Among 12 crystals that contain selenium, I searched for a maximum zone-centre phonon frequency without LO shift of 241.30 cm⁻¹ within 9.00 cm⁻¹, running HSE06 in the unnamed plane-wave code for one candidate at a time. Each candidate already has a calculated mean nearest-neighbour distance from earlier work. These are the values:

| candidate | mean nearest-neighbour distance (Å) |
|---|---|
| HfSe (WC type) | 2.712 |
| Ba2HfSe2S2 (I4/mmm) | 2.756 |
| Ga2Se3 (I4_1md) | 2.386 |
| ZnAl2Se4 (I-42m) | 2.418 |
| Mg4TeSe3 (Pm-3m) | 2.799 |
| AlAuSe2 (I-42d) | 2.460 |
| GeSnSe4 (I-4) | 2.394 |
| KInSe2 (R-3m) | 2.916 |
| LiGaSeS (I2_12_12_1) | 2.363 |
| GeSeS (P4/mbm) | 2.443 |
| Al2Ag2SeS3 (C2) | 2.355 |
| Ga3CuP2Se2 (P-4m2) | 2.388 |

The choice is guided by earlier results for crystals that contain selenium, where a larger mean nearest-neighbour distance mostly came with a lower maximum zone-centre phonon frequency without LO shift. First candidate: ZnAl2Se4, with a maximum zone-centre phonon frequency without LO shift of 412.49 cm⁻¹. Too high, so next a crystal with a larger mean nearest-neighbour distance: Mg4TeSe3 (2.799 Å), which gives 271.05 cm⁻¹. A straight line through the last two results puts the target at a mean nearest-neighbour distance of about 2.879 Å. The closest remaining candidate is KInSe2 (2.916 Å), which gives 192.55 cm⁻¹. Nothing found. Going by the data collected and the rule the search follows, the window for mean nearest-neighbour distance is 2.799 Å to 2.916 Å, and no remaining candidate sits inside it. The nearest value came from Mg4TeSe3: 271.05 cm⁻¹.